The target is a Young's modulus of 58 GPa, within 8 GPa. The candidates are 12 crystals of four elements. They are calculated one after the other with SevenNet-0+D3(BJ) in SevenNet 0.13.0. For each candidate, the mean nearest-neighbour distance is known from earlier calculations. The table shows these values.

```
candidate           mean nearest-neighbour distance (Å)
ScTaGe2O8 (I-4m2)                                 1.810
LaZnSbO (P4/nmm)                                  2.559
In2Sb2Te5Se (R3m)                                 2.965
Zn2GeSnO6 (R3)                                    1.964
HfTiPb2O6 (Amm2)                                  2.032
Al2InAs2P (Cm)                                    2.424
SrCaHf2O6 (P4/mmm)                                2.215
Bi4Te4SeS (P2/m)                                  3.027
SbI3Cl3F5 (P1)                                    2.132
Mg3Zn4CdO8 (Pm)                                   1.990
InSb3Te4Se2 (R3m)                                 2.931
Mg2HfSiO6 (R3)                                    1.887
```

For crystals of four elements, mean nearest-neighbour distance and Young's modulus mostly move in opposite directions in earlier results. A larger mean nearest-neighbour distance thus points to a lower Young's modulus. This rule is limited to crystals of four elements.

1. We start with Mg3Zn4CdO8, which gives 102 GPa.
2. Too high. Next comes SrCaHf2O6, whose mean nearest-neighbour distance is larger at 2.215 Å. Its result is 227 GPa.
3. With SrCaHf2O6, the value went the wrong way. The mean nearest-neighbour distance alone does not decide the outcome. We go on. Since the result is too high, the next choice is In2Sb2Te5Se, with a larger mean nearest-neighbour distance of 2.965 Å. The calculation gives 20 GPa.
4. Drawing a straight line through the last two points gives a mean nearest-neighbour distance near 2.827 Å. InSb3Te4Se2, at 2.931 Å, is the nearest remaining choice. It yields 25 GPa.
5. The result is below the target, so we pick a crystal with a smaller mean nearest-neighbour distance. This is LaZnSbO, with 2.559 Å. It yields 62 GPa.

This crystal meets the target. No further candidates are needed.